## Which strain along [100] under uniaxial stress gives TiAl (P4/mmm) the wanted uniaxial stress

Here is how I found the strain along [100] under uniaxial stress at which TiAl (P4/mmm) has a uniaxial stress of -3.4 GPa, to within 0.3 GPa. All runs were done with MACE-MPA-0 in MACE 0.3.16. Bear in mind that the calculations can be set up at -2, -1, +1 and +2 % and at no other settings.

My starting point was +2 %, and the result there was 3.1 GPa. The value so far was too high, and since more stretching needs more tensile stress, the next setting had to lie on the side that corrects this. I chose +1 %, which gave 1.6 GPa. A linear estimate from the last two runs gives roughly -2.3 %, and since -2 % is the nearest available setting, I ran that and obtained -3.6 GPa. Since this lies within the tolerance, the search was complete after three runs.